Finding the biaxial strain in the (100) plane that gives Sr2HfTiO6 (Amm2) the band gap we want

This example shows how to search for the biaxial strain in the (100) plane that brings the band gap of Sr2HfTiO6 (Amm2) to 5.08 eV, within 0.05 eV. Each run is a PBE0 calculation in the unnamed code. Note for beginners: the structures were not relaxed with the same method. That step was done beforehand with PBE. Runs are possible at -3, -1.5, 0, +1.5 and +3 %, and at no other settings in between or beyond these.

A first run at 0 % returns 5.18 eV. We are above the target, and we cannot tell from one result which way to go. A run at +3 % gives 5.48 eV. A linear estimate from the last two runs points to about -1.0 %. The nearest setting we can use is -1.5 %, and it gives 4.94 eV. The search stops here without a setting that works. For -1.5 % and 0 %, which sit side by side among the available settings, the results lie either side of 5.08 eV but both fall outside the tolerance. The better of the two is 0 %, at 5.18 eV. A straight line between them crosses the target at about -0.6 %.